This search varies the biaxial strain in the (001) plane for AlCu (C2/m). The target is a strain normal to the plane of 2.1 %, give or take 0.2 %. The calculations use EAM in LAMMPS. We can run at -2.4, -1.2, +1.2 and +2.4 %. No other settings are possible.

The search begins with a run at +1.2 %, which gives −1.0 %.

The current value is too low. The next setting follows from physics, because a crystal that is stretched in a plane usually gets thinner across it. We choose −2.4 %. It yields 2.1 %. This is within the tolerance of the target, 2.1 %. The search ends here, after two runs.